## Finding the biaxial strain in the (001) plane that gives ScIn3N4 (Pm-3m) a chosen volume per atom

For ScIn3N4 (Pm-3m), the aim is a volume per atom of 12.504 Å³, within 0.030 Å³. The biaxial strain in the (001) plane is varied, and each setting is calculated with PBE in SIESTA. Runs can be carried out at -4.5, -3, -1.5 and 0 %, and at no other setting.

The search begins at 0 %, which yields 12.925 Å³. So far the value is too high. The relevant fact is that stretching a crystal usually gives it more volume. Accordingly, -3 % is tried next. Its result is 12.494 Å³. This lies within the tolerance of the target, and the search ends. An interpolation between the runs places the exact value of 12.504 Å³ near -2.93 %.